In this example we had 11 crystals of three elements and wanted to find one with a maximum atomic spin moment of 2.72 μB, within 0.20 μB. We calculated the maximum atomic spin moment with PBE+U in VASP, one candidate at a time. Earlier calculations had given us the volume per atom for each candidate. The table below lists them.

| candidate | structure | volume per atom (Å³) |
|---|---|---|
| LaGdCo10 | Pmmm | 14.2 |
| Na2Mn2O3 | P4_32_12 | 14.2 |
| Rb2Mn3O7 | P-42_1m | 18.6 |
| Fe2Te3O9 | P6_3/m | 16.3 |
| CdCoF4 | I4_1/a | 12.9 |
| Gd4Pt7Si2 | Pbam | 18.9 |
| Eu5Zn2Re3 | I2_13 | 25.8 |
| Gd2Ge6Sn | C2/m | 22.8 |
| Gd3Ni6Pb2 | Im-3m | 18.2 |
| Ga2Ni2O5 | P6_3/mmc | 11.1 |
| CdNi2O4 | I4_1/amd | 11.5 |

From earlier results we knew that, for crystals of three elements, the maximum atomic spin moment mostly rose with the volume per atom. So when we needed a larger maximum atomic spin moment, we looked at candidates with a larger volume per atom. Our first calculation was for Gd2Ge6Sn, which gave 6.93 μB. Since the value was too high, the next candidate needed a smaller volume per atom. We took LaGdCo10 (14.2 Å³), which gave 7.05 μB. Against the rule of thumb, LaGdCo10 took us further from the target. This showed that the volume per atom alone did not decide the result, and the search went on. Since the value was too high, the next candidate needed a smaller volume per atom. We took Ga2Ni2O5 (11.1 Å³), which gave 1.70 μB. From a linear estimate through the last two points, the target lay near a volume per atom of 11.7 Å³. The nearest candidate left was CdNi2O4, with 11.5 Å³. Its result was 1.29 μB. Here the rule of thumb failed: the result for CdNi2O4 was further from the target than before. Other things besides the volume per atom played a part, so we went on. Since the value was too low, the next candidate needed a larger volume per atom. We took CdCoF4 (12.9 Å³), which gave 2.79 μB. This crystal met the target of 2.72 μB within the tolerance, so we stopped.